The aim is to find the pressure that brings the volume per atom of SrMg (CsCl type) to 35.44 Å³ with a tolerance of 0.30 Å³. Calculations are carried out at the PET-MAD-S 1.6 level in UPET. The settings considered here are limited to 0, 1, 2 and 4 GPa.

A first run is performed at 0 GPa and gives 37.45 Å³. The present value is too high. Because pressure lowers the volume per atom, the appropriate next setting is 2 GPa, and this yields 33.97 Å³. A linear estimate from the two latest runs gives approximately 1.2 GPa. Running at the nearest available setting, 1 GPa, yields 35.45 Å³. The target is reproduced within the tolerance, and the search terminates at this point.